**Matching a wanted effective electron mass across crystals of space group I-4m2**

Which of 12 crystals of space group I-4m2 has an effective electron mass of 0.358 mₑ, within 0.060 mₑ? We calculate the effective electron mass for one candidate at a time, with r2SCAN in GPAW.

We already know the band gap of every candidate from earlier calculations. Here they are.

| candidate | band gap (eV) |
|---|---|
| Y2H2C | 0.6 |
| AlB2P3 | 0.9 |
| AlGa2SbP2 | 0.9 |
| Hf2TiSiO8 | 4.2 |
| NaLiBi2Te4 | 0.6 |
| HfSiGeSnO8 | 1.5 |
| Ga2CuAsS2 | 0.4 |
| BaSrCu4O4 | 2.0 |
| NaLiPtH4 | 2.6 |
| KInF4 | 4.9 |
| KAlF4 | 7.5 |
| KGaF4 | 6.2 |

Earlier results for crystals of space group I-4m2 show that those with a larger band gap mostly have a larger effective electron mass. We use this to guide the choice.

Candidate one is NaLiBi2Te4. The calculation gives 0.066 mₑ.

Too low. BaSrCu4O4 has a larger band gap, 2.0 eV. Its result is 0.388 mₑ.

This is within the tolerance of the target, and the search stops after two runs.